# Finding a band gap match among crystals of space group P-1

Search across 11 crystals of space group P-1. Target band gap: 0.655 eV ± 0.070 eV. Each candidate is run with r2SCAN+D3(BJ)-ATM in the unnamed plane-wave code. Earlier calculations supply volume per atom for all candidates, listed below.

```
candidate   volume per atom (Å³)
Te2H16C11                  10.40
HC4IN                      15.24
H16C11S2                    8.91
H5C9SClO                   11.11
V2O5                       12.82
H2C6S2I2O                  17.05
H16Se2C11                   9.46
Ba2LaRuO6                  15.59
H16C11O2                    8.08
TeH2C6S2I2                 20.04
HC4NCl                     12.68
```

Guide for the selection: in earlier results for crystals of space group P-1, volumes per atom and band gaps mostly move in opposite directions. The first crystal calculated is V2O5, with a band gap of 2.223 eV. This is too high, so a crystal with a larger volume per atom comes next: TeH2C6S2I2, whose volume per atom is 20.04 Å³. It gives 0.644 eV. Target met. This crystal ends the search after two runs.